At which biaxial strain in the (0001) plane does TiCrCN (R3m) reach a volume per atom of 9.08 Å³, within 0.03 Å³? We answer this with PBEsol calculations in VASP 6.6.1. The available settings are -2, -1, 0, +1 and +2 %, and runs are limited to these.

Starting at 0 %, the calculation yields 8.96 Å³. Next comes +1 %, chosen because stretching a crystal usually gives it more volume and the value so far is too low. This run gives 9.08 Å³. The target of 9.08 Å³ is thus met within the tolerance after two runs.